Which of 13 crystals of space group R-3m that contain silver reaches a volume per atom of 13.3 Å³, within 0.6 Å³? To answer this, the volume per atom is calculated with PET-OMat-S in UPET 0.3.1, one candidate after another.

The table below lists the candidates together with their mean atomic mass, which is already known.

| candidate | mean atomic mass (u) |
|---|---|
| La2Ag17 | 111 |
| Co2Ni2Ag | 69 |
| Ti3Co4Ag | 61 |
| BaGaAg2 | 106 |
| InAgSe2 | 95 |
| NiAg | 83 |
| Ag3Pd3Sn2 | 110 |
| Al2Ni2Ag | 56 |
| Rb3Ag3As2 | 91 |
| CrAgSe2 | 79 |
| CoAgW4 | 150 |
| Cu3Ag3Sn2 | 94 |
| Li3Ni3AgO8 | 29 |

Previous results for crystals of space group R-3m that contain silver suggest a common trend: where the mean atomic mass is higher, the volume per atom is mostly larger as well, and the search draws on this. The search opens with Li3Ni3AgO8, for which the volume per atom comes to 9.8 Å³. This falls short of the target, and the search therefore turns to a crystal with a higher mean atomic mass, namely Al2Ni2Ag (56 u). Its result is 13.8 Å³. This time the result, 13.8 Å³ for Al2Ni2Ag, meets the target, and two runs were needed in all.